Target: a maximum gap near the Fermi level of 4.99 eV, within 0.20 eV. Candidates: 12 point defects in crystals that contain silicon. Each is calculated in turn with PBEsol in the unnamed plane-wave code.

Each candidate's distance to the site's neighbours is already known from earlier calculations, as listed below.

| candidate | crystal structure | defect | mean distance to neighbours (Å) |
|---|---|---|---|
| TiSiC2 | R3m | 6.25% N | 1.95 |
| MgSiN2 | Pna2_1 | F-doped, cell of 32 atoms | 1.90 |
| SrCu2SiS4 | I-42m | Sb-doped, cell of 32 atoms | 2.49 |
| Y2Si2O7 | P2_1/m | Ga-doped, cell of 44 atoms | 1.83 |
| SiC | R3m | 3.57% Sb | 2.05 |
| ZrHfSi2O8 | Cm | 12.5% V | 1.94 |
| Si5GeN8 | I-4 | Bi-doped, cell of 56 atoms | 2.17 |
| SiGeO4 | Cmmm | Al-doped, −1.5% biaxial strain in the (001) plane, cell of 48 atoms | 1.87 |
| Ti2Pt2SiGe | P-4m2 | 12.5% Ta, −0.75% biaxial strain in the (001) plane | 2.53 |
| SiO2 | I-42d | Zn-doped, cell of 24 atoms | 1.87 |
| SiN2 | Pa-3 | Na-doped, cell of 48 atoms | 2.12 |
| Si3N4 | Fd-3m | 12.5% C | 1.90 |

The choice is guided by earlier results for point defects in crystals that contain silicon: where the distance to the site's neighbours is larger, the maximum gap near the Fermi level is mostly smaller.

The first candidate is Al-doped SiGeO4, with a maximum gap near the Fermi level of 3.31 eV. Since the value is too low, Ga-doped Y2Si2O7 is tried next for its smaller distance to the site's neighbours of 1.83 Å. It gives 4.97 eV. A match. Search finished after two runs.